For Nb2AlC (P6_3/mmc), I searched for the biaxial strain in the (11-20) plane that gives a volume per atom of 14.455 Å³, within 0.040 Å³. The runs used PET-OMat-S in UPET. I can only run it at -2, -1, 0, +1 and +2 %.

Starting at 0 %, I got 14.815 Å³.

Right now the value is too high. Since stretching a crystal usually gives it more volume, I moved to -2 %. The value there is 14.442 Å³. That is within the tolerance, so the search stops here.